Finding the biaxial strain in the (110) plane that gives PbS (rock salt) a chosen volume per atom

At which biaxial strain in the (110) plane does the volume per atom of PbS (rock salt) reach 26.49 Å³, within 0.02 Å³? Calculations with r2SCAN in VASP 6.6.1 answer this. Calculations are available only at -0.5, 0, +0.5 and +1 %.

At +1 %, the first result is 26.99 Å³.
The last result was too high. In general, stretching a crystal usually gives it more volume. This led to 0 % as the next setting, with a result of 26.66 Å³.
A linear estimate from the last two runs puts the target near -0.52 %. The closest setting is -0.5 %, which gives 26.50 Å³.
The value is within the tolerance of the target, so the search stopped.